### KTaO3 (cubic perovskite): finding the biaxial strain in the (001) plane that gives a chosen mean nearest-neighbour distance

We seek the biaxial strain in the (001) plane at which the mean nearest-neighbour distance of KTaO3 (cubic perovskite) comes to 2.164 Å, within 0.002 Å. Each run is a calculation with PBEsol in Quantum ESPRESSO 7.5. Calculations can be run only at the settings -1.6, -0.8, 0, +0.8 and +1.6 %.

The first run, at 0 %, gives 2.159 Å.

The value so far is too low. It is known that stretching a crystal usually moves its atoms apart. The next setting is therefore +0.8 %, on the side this points to. It gives 2.164 Å. This value is close enough to the target of 2.164 Å. No further run is needed.